Crystals that contain vanadium screened for a given bulk modulus

We searched 11 crystals that contain vanadium for one with a bulk modulus of 267 GPa, within 5 GPa, calculating the bulk modulus of each candidate in turn with PET-OMAD-S in UPET.

The table below gives the formation energy for each candidate, taken from calculations made earlier.

```
candidate	structure	formation energy (eV/atom)
Ti4Ta3VC8	C2/m	-0.8399
VPd	P4/mmm	-0.2192
VMo3C2	Pc	-0.2993
Ti2VC3	P-3m1	-0.8222
VW4Si10	I4/mmm	-0.4641
TaVN2	P-6m2	-1.3273
TaNb4VN6	Amm2	-1.3050
VZn2InAs4	I-4	-0.0198
HfV3Si4	Pm	-0.5503
V4AsPC2	P-6m2	-0.7168
ZrVWC3	P3m1	-0.4549
```

We used a trend seen in earlier results for crystals that contain vanadium: a higher formation energy mostly went with a lower bulk modulus. We started with TaVN2, which gave 311 GPa. The result was above the target, and we moved to a higher formation energy with Ti4Ta3VC8 (−0.8399 eV/atom), which gave 266 GPa. This was the crystal in question, found after two runs.